### Matching a target effective electron mass within crystals that contain zinc

Which of 13 crystals that contain zinc has an effective electron mass of 0.212 mₑ, within 0.020 mₑ? The effective electron mass is calculated with GLLB-SC in GPAW, one candidate at a time. The structures were not relaxed with the method used here but were obtained earlier with HSE06. For each candidate, the table lists the band gap obtained in earlier calculations.

| candidate | band gap (eV) |
|---|---|
| Zn3SiGe2P6 (C2) | 0.937 |
| ZnGeO3 (R-3) | 4.552 |
| Mg2ZnCdTe4 (Cm) | 2.454 |
| ZnSnP2 (I-42d) | 1.650 |
| ZnCN2 (R-3m) | 3.639 |
| ZnCdPbSe3 (P3m1) | 2.042 |
| ZnTe (P6_422) | 0.736 |
| ZnSnO3 (R3c) | 3.249 |
| ZnSnPbSe3 (P3m1) | 1.465 |
| ZnHgPbSe3 (P3m1) | 1.297 |
| ZnBePbSe3 (P3m1) | 1.209 |
| ZnSnAsP (I2_12_12_1) | 0.869 |
| ZnCdSi2As4 (I-4) | 1.552 |

Among crystals that contain zinc, earlier results show a common trend: the larger the band gap, the larger the effective electron mass, in most cases. This trend directs the search. The calculation for ZnSnPbSe3, the first candidate, gives an effective electron mass of 0.612 mₑ. A candidate with a smaller band gap should bring the value down. The next one is ZnSnAsP, whose band gap is 0.869 eV, and it gives 0.050 mₑ. A linear estimate places the target near a band gap of 1.041 eV. The next candidate is Zn3SiGe2P6 (0.937 eV), the closest of those remaining, with a result of 0.202 mₑ. Its result lies within the tolerance, so this is the crystal that was looked for.